Setting the volume per atom of Co3NiSi8 (Cmmm) through the choice of biaxial strain in the (010) plane

Find the biaxial strain in the (010) plane for which the volume per atom of Co3NiSi8 (Cmmm) is 12.98 Å³, to within 0.02 Å³. The volume per atom comes from PBE calculations in VASP. The available settings are -1.6, -0.8, 0, +0.8 and +1.6 %. There are no runs at any other setting.

The first run is at −0.8 % and gives 12.81 Å³. We know that stretching a crystal usually gives it more volume. With the current value too low, that points to +0.8 %, and the run there gives 12.97 Å³. This lies within the tolerance of the target, and the search is done.